Using SCAN in GPAW 26.7.0, we search for the biaxial strain in the (001) plane that brings the density of GaAlN2 (P-4m2) to 4.73 g/cm³, accepting any result within 0.01 g/cm³. We can run the calculation at -2, -1, 0, +1 and +2 %, but not at settings between these values.

The search begins at 0 %, with a result of 4.69 g/cm³.
Our current value was too low. Physics helps here: stretching a crystal usually lowers its density. That fixes the side of the next setting, -2 %, and the run there gave 4.78 g/cm³.
The last two runs define a straight line that crosses the target at about -0.9 %. At -1 %, the closest setting we can use, the result is 4.73 g/cm³.
That meets the target of 4.73 g/cm³ within the tolerance, which ends the search after three runs.